# Searching among films with (11-20) faces for a given surface energy

The question is which of 17 films with (11-20) faces has a surface energy of 2.57 J/m² to within 0.10 J/m². The surface energy is obtained candidate by candidate from PET-MAD-S 1.6 calculations in UPET.

Each candidate has already had its mean nearest-neighbour distance calculated, and these earlier results are summarised below.

\begin{tabular}{lrrr}
\hline
candidate & crystal structure & film & mean nearest-neighbour distance (Å) \\
\hline
ZnCdPF(11-20) & P-6m2 & 6.1 Å & 2.2925 \\
SnPb2Se3(11-20) & P-3m1 & 6.4 Å & 2.8251 \\
Cd3HgTe3Se(11-20) & R3m & 9.1 Å & 2.7289 \\
Si2GeC(11-20) & R3m & 6.7 Å & 1.9866 \\
Ga3SbAs2(11-20) & P3m1 & 8.4 Å & 2.4729 \\
AlGa2P3(11-20) & P3m1 & 7.7 Å & 2.3308 \\
Rh(11-20) & hcp & 6.8 Å & 2.5829 \\
GaAlAs2(11-20) & R3m & 10.1 Å & 2.4384 \\
TiNbC2(11-20) & R-3m & 7.7 Å & 2.1200 \\
YSc2AlN4(11-20) & R3m & 7.9 Å & 2.0787 \\
GeSn4Te5(11-20) & R-3m & 8.8 Å & 2.9233 \\
NaSnP(11-20) & P6\_3mc & 5.8 Å & 2.6379 \\
Zr2SnC(11-20) & P6\_3/mmc & 8.4 Å & 2.4294 \\
SnC(11-20) & R-3m & 5.3 Å & 1.8028 \\
AlBBiAs(11-20) & R3m & 3.9 Å & 2.1823 \\
WMoB4(11-20) & R3m & 9.0 Å & 1.9002 \\
Ti2N(11-20) & R-3m & 6.0 Å & 1.9897 \\
\hline
\end{tabular}

To decide which candidate to try, we rely on earlier results for films with (11-20) faces, in which those with a larger mean nearest-neighbour distance mostly have a lower surface energy.

The first candidate is Cd3HgTe3Se(11-20), whose surface energy comes out at 0.25 J/m². That is too low, so the next candidate should have a smaller mean nearest-neighbour distance: YSc2AlN4(11-20), with 2.0787 Å, which gives 2.52 J/m². This is the crystal we were looking for, so the search ends here after two runs.